**Matching a wanted band gap within crystals that contain arsenic**

One candidate at a time, MS2 calculations in VASP give the band gap of 10 crystals that contain arsenic, until one reaches 1.6 eV within 0.1 eV. All structures were taken after a relaxation with PBE. For every candidate, the mean atomic mass is known in advance:

| candidate | structure | mean atomic mass (u) |
|---|---|---|
| Ba2As2O5 | P2_1/c | 56.06 |
| InBAsP | R3m | 57.88 |
| Ga2AsP | P2_1/m | 61.34 |
| BaPd2As2 | C2/m | 100.00 |
| SrMnFeAsO6 | R3 | 36.93 |
| CaLiAs | P-62m | 40.65 |
| Sr4Hf4Pb4BiAs | P1 | 155.51 |
| Ga2In2SbAs3 | Pm | 89.45 |
| In2AsP | Cm | 83.88 |
| MgHgAsBr | P3m1 | 94.93 |

Previous work on crystals that contain arsenic shows that their mean atomic masses and band gaps mostly move in opposite directions, which guides the selection.

For Sr4Hf4Pb4BiAs, calculated first, the result is 0.0 eV. The result is below the target. We turn to BaPd2As2, whose mean atomic mass is lower at 100.00 u, and obtain 0.0 eV. The last value is too low. A lower mean atomic mass points to CaLiAs, at 40.65 u, which gives 1.6 eV. With a value this close to the target of 1.6 eV, this crystal is the answer, found after three runs.